At which biaxial strain in the (111) plane does the mean nearest-neighbour distance of KNbH3 (cubic perovskite) reach 2.1625 Å, within 0.0020 Å? We answer this with PBE calculations in Quantum ESPRESSO 7.5. The calculations can be set up for the following settings and no others: -2, -1, 0, +1 and +2 %.

We start at 0 % and obtain 2.1544 Å. It is known that stretching a crystal usually moves its atoms apart. The value so far is too low, so the next run uses +1 %, with a result of 2.1624 Å. The result lies within the tolerance, and the target of 2.1625 Å is met after two runs.